The search concerned HfTiSi4 (Amm2): at which strain along [001] under uniaxial stress would its density be 5.980 g/cm³, within 0.004 g/cm³? It was carried out with SevenNet-0 in SevenNet 0.13.0. Only the settings -1, 0, +1 and +2 % were open to calculation.

Starting at 0 %, the calculation gave 6.035 g/cm³. The current result was too high. As stretching a crystal usually lowers its density, the setting was moved to +1 %, where the value came out at 6.008 g/cm³. A linear estimate from the last two runs placed the target near +2.0 %. The run was made at the nearest available setting, +2 %, and gave 5.981 g/cm³. The result was therefore close enough to the target of 5.980 g/cm³, and no further runs were made.